Goal: the strain along [001] under uniaxial stress at which the uniaxial stress of SnPb4Se5 (I4/mmm) reaches −1.6 GPa, within 0.2 GPa. Calculations with PBE in VASP answer this. The available settings are limited to -1.6, -0.8, +0.8 and +1.6 %.

At +1.6 %, the first run gives 1.6 GPa. It is known that more stretching needs more tensile stress. With the value too high, the next setting is −0.8 %, and it gives −1.0 GPa. A straight line through the last two runs reaches the target at about −1.35 %. The nearest available setting, −1.6 %, gives −2.0 GPa. Neither −1.6 % nor −0.8 %, adjacent among the available settings, comes within tolerance of the target, although −1.6 GPa lies between their results. The nearer one is −1.6 % (−2.0 GPa). Interpolating linearly, the target would be reached at about −1.28 %.